Out of 11 crystals that contain hafnium, we want the one with a shear modulus of 88.5 GPa within 4.0 GPa. The shear modulus comes from PET-OMat-S calculations in UPET, done candidate by candidate.

Earlier calculations give the formation energy for each candidate, as listed below.

```json
[
  {"candidate": "ZrHfNb2N4 (Pmc2_1)", "formation energy (eV/atom)": -1.411},
  {"candidate": "ZrHfSi2 (P2_1/m)", "formation energy (eV/atom)": -0.878},
  {"candidate": "Zr2Hf4C5N (Cm)", "formation energy (eV/atom)": -1.155},
  {"candidate": "HfZnCd (Imma)", "formation energy (eV/atom)": -0.012},
  {"candidate": "Hf2SiGeSe2 (P-4m2)", "formation energy (eV/atom)": -0.950},
  {"candidate": "Hf3WSi8 (Amm2)", "formation energy (eV/atom)": -0.386},
  {"candidate": "Hf2Si3Ge (C2)", "formation energy (eV/atom)": -0.453},
  {"candidate": "Hf2VC3 (Immm)", "formation energy (eV/atom)": -0.728},
  {"candidate": "HfNiSi4 (R-3m)", "formation energy (eV/atom)": -0.351},
  {"candidate": "HfMoC (P3m1)", "formation energy (eV/atom)": -0.461},
  {"candidate": "Zr2HfN3 (Immm)", "formation energy (eV/atom)": -1.819}
]
```

Earlier results for crystals that contain hafnium show that those with a higher formation energy mostly have a lower shear modulus. We use this to guide the choice among the candidates.

The first candidate is Hf2VC3. Its shear modulus comes out as 169.9 GPa.

Above target, so we go to HfNiSi4, whose formation energy is higher at -0.351 eV/atom. Result: 64.4 GPa.

The linear estimate says a formation energy of about -0.437 eV/atom. We pick Hf2Si3Ge, whose formation energy of -0.453 eV/atom is the closest available, and obtain 86.2 GPa.

This is within the tolerance, so the search ends with this crystal after three runs.